Among 10 crystals that contain nitrogen, a crystal with an effective electron mass of 0.44 mₑ, within 0.03 mₑ, was sought. The effective electron mass was calculated for one candidate at a time with PBEsol in VASP. Earlier calculations give the following values of the minimum direct gap for the candidates.

| candidate | minimum direct gap (eV) |
|---|---|
| Sn3N4 (P31c) | 0.313 |
| Y3ScAl2N6 (Pmmm) | 0.397 |
| HfSi2Ge3N8 (C2) | 1.850 |
| InAlN2 (Pmc2_1) | 1.336 |
| Y2Br3N (Ibam) | 2.848 |
| AlHgNO (Pmma) | 1.933 |
| RbSn2N3O12 (R-3) | 2.629 |
| Al3Ga3As2N4 (Cm) | 1.897 |
| Ba2CdN2 (I4/mmm) | 0.346 |
| Al3BN4 (C2/m) | 3.140 |

Among crystals that contain nitrogen, a larger minimum direct gap has mostly gone with a larger effective electron mass in earlier results, and the selection was made accordingly.

1. The search starts with Al3Ga3As2N4, which gives 0.16 mₑ.
2. The value lies below the target. Y2Br3N, whose minimum direct gap is larger at 2.848 eV, was calculated next and gives 1.02 mₑ.
3. A straight line through the last two points reaches the target at a minimum direct gap of about 2.207 eV. Among the candidates not yet calculated, AlHgNO (1.933 eV) is closest and yields 0.59 mₑ.

The search was stopped after three runs. According to the results so far and the rule used to select candidates, the sought crystal should have a minimum direct gap in the range 1.897 eV to 1.933 eV. No untried candidate lies in this range, and the closest value obtained was 0.59 mₑ, for AlHgNO.